The task is to find which of 11 crystals that contain titanium has a bulk modulus of 166.5 GPa, within 3.0 GPa. We shall calculate the bulk modulus with PET-OMat-S in UPET 0.3.1, taking one candidate after another.

Earlier calculations provide the following values of the mean nearest-neighbour distance for the candidates.

```
candidate,mean nearest-neighbour distance (Å)
ZrHfTiAlN (Amm2),2.3122
Ti2AlGa (Cmmm),2.8098
Ti3TaCu2 (P4/mmm),2.7291
TiAl2GaSb2As2 (P-4m2),2.5860
Ti2TaAlC2 (P6_3/mmc),2.2577
TiW3Si8 (Immm),2.6221
ZrTiGe2 (Pmma),2.7199
Ti2Al5Ag (Amm2),2.7726
Ti3Ni4Si (Pm),2.4361
Ti3MoSi4 (Pmmm),2.5702
TiTa7C8 (Pmmm),2.2227
```

A helpful pattern from earlier results on crystals that contain titanium is that a larger mean nearest-neighbour distance usually comes with a lower bulk modulus. We follow it when choosing.

First, Ti3MoSi4: the calculation gives 143.4 GPa. That falls short of the target, so we choose a candidate with a smaller mean nearest-neighbour distance, namely Ti3Ni4Si at 2.4361 Å. The calculation gives 162.2 GPa. Too low. Following the rule of thumb, we move to a smaller mean nearest-neighbour distance and try Ti2TaAlC2 (2.2577 Å), which gives 167.8 GPa. That falls within the tolerance, so the search among the crystals is complete.